## Finding the biaxial strain in the (0001) plane that gives NaPd2 (P6_3/mmc) the wanted strain normal to the plane

I looked for the biaxial strain in the (0001) plane that brings the strain normal to the plane of NaPd2 (P6_3/mmc) to 1.23 %, within 0.20 %, using PET-MAD-S 1.6 in UPET 0.3.1. The calculations can only be done at -2.4, -1.2, +1.2 and +2.4 %. Any answer has to come from that set.

Starting at +2.4 %, the result is -1.68 %. The current value is too low, and a crystal that is stretched in a plane usually gets thinner across it. That makes +1.2 % the sensible next step. It gave -0.83 %. Drawing a straight line through the last two results puts the target at roughly -1.7 %. The closest available setting, -1.2 %, gives 0.82 %. That moved the right way but not far enough, so the next run is further on, at -2.4 %. It gives 1.67 %. That's where the search stops, with no setting inside the tolerance. The target, 1.23 %, lies between what -2.4 % and -1.2 % give, and those two are neighbours. -1.2 % is the closer of the pair at 0.82 %, and linear interpolation puts the crossing near -1.8 %.